We search among 11 films that contain iron for one with a net spin moment per atom of 1.59 μB. A difference of 0.04 μB is allowed. Each candidate is calculated in turn with PBEsol in Quantum ESPRESSO. The density of states near the Fermi level of every candidate is known from earlier calculations. Here they are.

| candidate | crystal structure | film | DOS within 0.2 eV of the Fermi level (states/eV per atom) |
|---|---|---|---|
| Fe2NiPt(110) | Pmmm | 6.3 Å | 0.9 |
| FeNi3(100) | Pmmn | 8.0 Å | 1.0 |
| FeCo5(001) | P2/m | 6.0 Å | 1.0 |
| AlFeCoNi(110) | P4mm | 4.1 Å | 0.7 |
| Fe2Co3Ge(10-10) | P-3m1 | 10.3 Å | 0.6 |
| Fe2RuPb(110) | Heusler | 8.7 Å | 1.1 |
| MnFe2Co2(001) | C2/m | 8.9 Å | 1.1 |
| Fe2Si(10-10) | P-3m1 | 10.1 Å | 0.7 |
| Fe2O3(0001) | R-3c | 8.8 Å | 0.8 |
| SrFeCuO3(010) | Amm2 | 3.9 Å | 0.3 |
| FeCo3(111) | Cu3Au type | 8.0 Å | 1.0 |

For films that contain iron, earlier results link density of states near the Fermi level and net spin moment per atom. Where the density of states near the Fermi level is higher, the net spin moment per atom is mostly larger too. This helps us pick candidates. Our first choice is Fe2O3(0001). The calculated net spin moment per atom is 0.80 μB. Too low. We need a higher density of states near the Fermi level, so we take Fe2RuPb(110) (1.1 states/eV per atom). It gives 1.56 μB. So this is the crystal we were looking for.